**Which of the crystals of space group I4/mmm has the wanted minimum direct gap**

This search goes through 10 crystals of space group I4/mmm to find a minimum direct gap of 0.5 eV, within 0.1 eV. We calculate the minimum direct gap with PBEsol in Quantum ESPRESSO for one crystal at a time.

The table below lists the formation energy of every candidate, taken from earlier calculations.

| candidate | formation energy (eV/atom) |
|---|---|
| Ba3La2S6 | −1.99 |
| CsBrF | −1.94 |
| Ba2SrCaTi4O12 | −3.22 |
| NaCuO | −0.98 |
| CsLi2CuO2 | −1.25 |
| Zr2N2O | −2.23 |
| YIn2BN4 | −0.09 |
| Y2Ga3N5 | −0.75 |
| YSc2AlN4 | −1.69 |
| K5Sr2As3 | −0.58 |

To choose among the candidates, the search uses what earlier results show for crystals of space group I4/mmm, namely that a higher formation energy mostly comes with a smaller minimum direct gap.

Starting with K5Sr2As3, we find a minimum direct gap of 0.3 eV. This is too low, so the next candidate has a lower formation energy: Y2Ga3N5, with −0.75 eV/atom. It gives 0.4 eV. So the search ends here, with the crystal it looks for.